Out of 8 crystals that contain fluorine, we want the one with a maximum zone-centre phonon frequency without LO shift of 555.42 cm⁻¹, within 10.00 cm⁻¹. Calculations use PET-MAD-S 1.6+D3(BJ) in UPET and treat one candidate at a time. The mean atomic mass is already known for every candidate and is listed below.

```
candidate          structure  mean atomic mass (u)
SrLi4Se2F2            P4/mmm                  34.6
MgZnAsF                P-6m2                  45.9
CsCdF3      cubic perovskite                  60.5
Na4SrSe2F2            P4/mmm                  41.7
ScH4NF4               I4/mcm                  13.9
Ag5Cl4F               I4/mmm                  70.0
MgZnPF                 P-6m2                  34.9
Cs2PdF6                Fm-3m                  54.0
```

Previous results for crystals that contain fluorine indicate that the maximum zone-centre phonon frequency without LO shift is mostly lower when the mean atomic mass is higher. That helps us choose among the candidates. We start with ScH4NF4 and obtain 3444.09 cm⁻¹. The value exceeds the target, so CsCdF3, with a higher mean atomic mass of 60.5 u, comes next and gives 390.08 cm⁻¹. A straight line through the last two results puts the target at a mean atomic mass of about 58.0 u. Of the crystals left, Cs2PdF6 comes nearest (54.0 u), and it gives 592.12 cm⁻¹. At this point the search has to stop. We were aiming for 555.42 cm⁻¹, and the rule we followed, together with what the calculations gave, narrows the mean atomic mass to between 54.0 u and 60.5 u. No untried candidate sits in that interval. Of all three runs, the one for Cs2PdF6 came nearest, at 592.12 cm⁻¹.